Which of 10 crystals that contain caesium has a minimum direct gap of 0.65 eV, within 0.10 eV? The minimum direct gap is calculated with PBEsol in FLEUR for one candidate at a time. Structural relaxation preceded these calculations and was done with PBE.

The table below lists the mean atomic mass, already known, for each candidate.

| candidate | structure | mean atomic mass (u) |
|---|---|---|
| CsBaBr2Cl | P4/mmm | 93 |
| CsPbBr3 | cubic perovskite | 116 |
| Cs2LiLaBr6 | Fm-3m | 89 |
| CsNbO3 | Amm2 | 55 |
| Cs2GaTlF6 | Fm-3m | 65 |
| CsPbI3 | cubic perovskite | 144 |
| CsPbCl3 | cubic perovskite | 89 |
| CsPbF3 | cubic perovskite | 79 |
| CsPbBr2Cl | P4/mmm | 107 |
| CsGeI3 | cubic perovskite | 117 |

Earlier results for crystals that contain caesium show that those with a higher mean atomic mass mostly have a smaller minimum direct gap, which guides the choice among these candidates.

Calculated first, CsPbF3 gives 2.85 eV.

Too high a result calls for a higher mean atomic mass, and CsGeI3, with 117 u, gives 0.61 eV.

The crystal thus meets the target within the tolerance, and the search ended.